I searched for the biaxial strain in the (0001) plane at which the minimum optical phonon frequency of WC (WC type) is 574.1 cm⁻¹, give or take 1.0 cm⁻¹, using PBE in GPAW. Only -3, -2, -1 and 0 % are available as settings for these runs.

At -2 %, the first result was 592.9 cm⁻¹.

Since the value was too high and a single run gives no direction, I tried 0 % next and got 574.2 cm⁻¹.

Since that falls inside the tolerance, no further runs were needed. In total it took two runs.